## Search over strain along [0001] under uniaxial stress for a chosen mean nearest-neighbour distance of SiGe7 (P3m1)

Goal: find the strain along [0001] under uniaxial stress that brings the mean nearest-neighbour distance of SiGe7 (P3m1) to 2.4191 Å, give or take 0.0020 Å. Method: PBEsol, code: the unnamed code. Calculations can be done at -4.5, -3, -1.5 and 0 %, and at no other setting.

A first calculation at 0 % yields 2.4286 Å. The value so far is too high. Since stretching a crystal usually moves its atoms apart, the next setting to try is −3 %, which gives 2.4058 Å. Drawing a straight line through the last two points puts the target near −1.3 %. So we go to −1.5 %, which gives 2.4178 Å. This is within the tolerance, and the search is complete after three runs.

The table below collects every run mentioned so far, kept in the order it was carried out.

```
strain (%)  mean nearest-neighbour distance (Å)
0                                        2.4286
−3                                       2.4058
−1.5                                     2.4178
```